The question was at which biaxial strain in the (111) plane the mean nearest-neighbour distance of BaSrHf2O6 (Fm-3m) reached 2.2497 Å, within 0.0006 Å. We answered it with PET-MAD-S 1.6 calculations in UPET 0.3.1. The answer had to come from runs at -1, -0.5, 0, +0.5 and +1 %. Those were the only settings allowed.

First we tried +1 %. That gave 2.2514 Å. So far the result was too high. It is known that stretching a crystal usually moves its atoms apart. That pointed to 0 % as the next setting. The run gave 2.2450 Å. The linear estimate from the last two runs was about +0.73 %. The nearest setting we could use was +0.5 %. There the value was 2.2482 Å. The target of 2.2497 Å fell between the results for +0.5 % and +1 %. These were neighbours among the settings. Neither came within the tolerance. The search found no setting. The nearest result was 2.2482 Å, for +0.5 %. A linear estimate put the target at about +0.73 %.